### Tuning the density of ScBN2 (Cm) by biaxial strain in the (100) plane

The task is to locate the biaxial strain in the (100) plane at which ScBN2 (Cm) reaches a density of 3.509 g/cm³, with a tolerance of 0.005 g/cm³. Calculations were done with MACE-MPA-0 in MACE. Runs are available only at 0, +0.8, +1.6 and +2.4 %.

A first calculation at 0 % returns 3.576 g/cm³. The value so far is too high. Since stretching a crystal usually lowers its density, the next run moves to +1.6 %, which gives 3.507 g/cm³. The result meets the target (3.509 g/cm³) within tolerance. Search complete. For reference, interpolation gives about +1.554 % as the setting for exactly 3.509 g/cm³.